# Selection among crystals that contain tungsten by mean nearest-neighbour distance

A crystal with a mean nearest-neighbour distance of 2.65 Å within 0.02 Å is sought among 9 crystals that contain tungsten. The calculations, performed one candidate at a time, employ PBE in VASP.

For every candidate, the mean atomic mass is available beforehand and is summarized in the table.

| candidate | structure | mean atomic mass (u) |
|---|---|---|
| TaW3 | Ama2 | 183.1 |
| Ba2CaWO6 | I4/m | 59.5 |
| ZrW5N6 | C2/m | 91.2 |
| AlWN | P4/nmm | 74.9 |
| Ta3Al2W3 | R32 | 143.5 |
| TiWSeS | P3m1 | 85.7 |
| TiNbW2Si4 | Pmm2 | 77.6 |
| Hf2Ti3W3Si8 | Pmm2 | 79.8 |
| NaW2S4 | P2/m | 74.1 |

Earlier results for crystals that contain tungsten show that those with a higher mean atomic mass mostly also have a larger mean nearest-neighbour distance. This tendency guides the choice of candidates.

The initial candidate, TiWSeS, returns a mean nearest-neighbour distance of 2.49 Å.

With the result too low, ZrW5N6 is selected for its higher mean atomic mass (91.2 u). Its calculated value is 2.10 Å.

For ZrW5N6, the value departed from the target against expectation, so the mean atomic mass alone does not determine the outcome. The search proceeds nonetheless. With the result too low, TaW3 is selected for its higher mean atomic mass (183.1 u). Its calculated value is 2.64 Å.

This crystal is therefore the one sought, and the search ends after three runs.